The search covers 13 crystals of two elements, looking for one with a bulk modulus of 205.0 GPa, within 7.0 GPa. Each candidate is calculated separately with r2SCAN+D3(BJ) in the unnamed code.

Earlier calculations give the volume per atom of each candidate, as listed below.

\begin{tabular}{lr}
\hline
candidate & volume per atom (Å³) \\
\hline
Al2O3 (R-3) & 8.8 \\
GaN (wurtzite) & 11.3 \\
GeS2 (P4\_2/nmc) & 22.2 \\
SiS2 (P4\_2/nmc) & 20.8 \\
ScC (rock salt) & 12.6 \\
YI (P-3m1) & 35.5 \\
Te5Se (C2) & 33.1 \\
CS2 (rutile) & 26.9 \\
ThSe3 (P2\_1/m) & 29.1 \\
TeSe (C2) & 30.4 \\
NiSe2 (P6\_3mc) & 18.5 \\
ZnI2 (P4\_2/nmc) & 36.1 \\
TaAs (I4\_1md) & 17.1 \\
\hline
\end{tabular}

A pattern from earlier results for crystals of two elements helps here: those whose volume per atom is larger mostly have a bulk modulus that is lower. For CS2, the first candidate, the result is 5.4 GPa. The value is below the target, so the next choice is GaN, with a smaller volume per atom of 11.3 Å³, and it gives 201.0 GPa. That matches the target of 205.0 GPa within the tolerance, so the search ends with this crystal.